For N (Pa-3), the pressure required for a band gap of 6.8 eV within 0.1 eV is located by successive LDA runs in GPAW 26.7.0. Structural relaxation was performed with HSE06+D3 before the property calculations. Calculations are available only at the following settings: 0, 2, 4 and 8 GPa.

The first run, at 0 GPa, gives 7.3 eV. With the first result, obtained at the end of the range, exceeding the target, the remaining candidates all lie on one side. 4 GPa follows and yields 6.5 eV. From a straight line through the last two runs, the target lies at about 2.5 GPa. The run at 2 GPa, the closest available setting, gives 6.7 eV. This meets the target of 6.8 eV within tolerance, and the search stops.

The table below lists every run in the sequence in which it was carried out.

| pressure (GPa) | band gap (eV) |
|---|---|
| 0 | 7.3 |
| 4 | 6.5 |
| 2 | 6.7 |